The ionisation energy of 9 films that contain tantalum is not yet known. One with 7.85 eV, within 0.10 eV, is wanted. They are calculated one at a time with PBE0@PBE in GPAW 26.7.0. All calculations start from structures relaxed with PBE. The candidates and their band gaps from earlier calculations are listed in the table.

\begin{tabular}{lrrr}
\hline
candidate & crystal structure & film & band gap (eV) \\
\hline
Na2TaNbO6(11-20) & R-3 & 11.1 Å & 5.4 \\
YTaO4(010) & P2/c & 11.1 Å & 6.8 \\
Ta2O5(010) & Pmmn & 13.1 Å & 3.5 \\
TaGaC2(11-20) & R3m & 8.6 Å & 2.0 \\
TaNbO5(010) & Cm & 5.8 Å & 5.2 \\
TaAlO4(110) & C2/m & 10.9 Å & 6.4 \\
LiTaO3(11-20) & R3c & 7.8 Å & 5.6 \\
Ta3N5(001) & Cmcm & 5.2 Å & 2.5 \\
TaNO(001) & P2\_1/c & 10.3 Å & 3.8 \\
\hline
\end{tabular}

Among films that contain tantalum, those with a larger band gap mostly have a higher ionisation energy. Earlier results show this. The search uses it.

First comes TaGaC2(11-20), with an ionisation energy of 5.04 eV. The result lies below the target. Next is LiTaO3(11-20), with a larger band gap of 5.6 eV. It gives 8.58 eV. The linear estimate from the last two results is a band gap of about 4.9 eV. Among the remaining candidates, TaNbO5(010) is nearest, with 5.2 eV. The result is 7.83 eV. Its value meets the target of 7.85 eV. This is the crystal that was looked for.